The question addressed is which share of Zn replaced by Mg brings the lattice parameter a of LiZnAs (half-Heusler) to 6.124 Å, within 0.010 Å. Answers are obtained from PET-OMAD-S calculations carried out in UPET. Within this study, a crystal can be evaluated at 0, 25, 50, 75 and 100 % only.

At 25 %, the initial calculation yields 5.951 Å.

This is below the target, and a single run does not show in which direction to move. A second run is therefore made at 50 %, giving 6.019 Å.

The last two results, joined by a straight line, point to about 89 %. Calculation at the nearest available setting, 100 %, returns 6.152 Å.

The target lies between the results at 50 % and 100 %, so the next run is made at 75 %, between the two. It gives 6.087 Å.

The adjacent settings 75 % and 100 % enclose the target of 6.124 Å between their results, and no further setting lies between them. Neither result is within the tolerance. The closest result is that of 100 %, 6.152 Å, and a straight line between the two reaches the target near 89 %.